The task is to find the pressure that gives ZnF2 (rutile) a density of 4.881 g/cm³, to within 0.030 g/cm³. The runs use PBE in GPAW. Calculations are available only at the following settings: 0, 4, 8 and 16 GPa.

A first calculation at 0 GPa yields 4.702 g/cm³. The value so far is too low. Since pressure raises the density, the next run moves to 8 GPa, which gives 5.036 g/cm³. A straight line through the last two runs reaches the target at about 4.3 GPa. The nearest available setting is 4 GPa, which gives 4.880 g/cm³. That falls within the tolerance, which ends the search. It took three runs in total.